The transverse strain of Co4NiSi10 (C2/m) depends on the strain along [001] under uniaxial stress, and the task is to find the setting at which it equals -0.3 % within 0.1 %. All calculations use PBE in the unnamed plane-wave code. The calculations are possible at the settings -1.6, -0.8, +0.8 and +1.6 % and at no others.

Starting at +1.6 %, the calculation returns -0.6 %. A crystal that is stretched in one direction usually shrinks across it, as is known from physics. With the current value too low, this fixes the side on which the next setting lies, and -0.8 % was therefore run. Its result was 0.3 %.

A straight line through the last two results reaches the target at about +0.80 %. The nearest available setting is +0.8 %, which gives -0.3 %. The value now agrees with the target of -0.3 % within the tolerance, and the search is complete after three runs.